Goal: a band gap of 0.521 eV, within 0.100 eV, among 9 crystals that contain tellurium. Method HSE06, program VASP 6.6.1, one crystal per run. Input structures: relaxed with r2SCAN.

Mean atomic mass is available for every candidate:

| candidate | structure | mean atomic mass (u) |
|---|---|---|
| GeSb2Te4 | I-4m2 | 118 |
| Be2TeSe | I-42d | 56 |
| CuTeCN | P6_3mc | 54 |
| Cd8TeSe4S3 | P3m1 | 90 |
| AlAgSnTe4 | I-4 | 109 |
| Hg8Te7Se | Pmm2 | 161 |
| GeBi2Te2Se2 | R-3m | 129 |
| Cd5TeSe4 | I-4m2 | 101 |
| CdPb3Te4 | Imma | 156 |

Previous results for crystals that contain tellurium: higher mean atomic mass, mostly smaller band gap. Used to order the candidates.

Start with Be2TeSe: 2.973 eV. Too high, so the search moves to a higher mean atomic mass. CdPb3Te4, with 156 u, gives 0.477 eV. Accepted as the crystal looked for. Total: two runs.